This search looks for the biaxial strain in the (0001) plane that gives WTeO6 (R-3) a minimum direct gap of 1.807 eV ± 0.020 eV. The runs are made with PBE in VASP. The available settings are limited to 0, +1, +2 and +3 %.

The search starts at 0 %. The result is 2.152 eV. The first run used an end setting. Its result is too high. So the remaining candidates all lie on one side. The run at +1 % comes next. It yields 2.049 eV. A straight line through the last two runs reaches the target near +3.3 %. The nearest available setting is +3 %, which gives 1.799 eV. This matches the target of 1.807 eV within the tolerance. The search stops here.